At which biaxial strain in the (0001) plane does the in-plane stress of RuRe (P3m1) reach 9.574 GPa, within 2.000 GPa? We answer this with PBEsol calculations in VASP 6.6.1. We can run calculations only at -3, -1.5, +1.5 and +3 %.

The first run, at -1.5 %, gives -12.631 GPa. The current result is too low, and more stretching needs more tensile stress. The next run therefore uses +1.5 % and yields 10.236 GPa. The result matches the target of 9.574 GPa within the tolerance, and the search stops after two runs.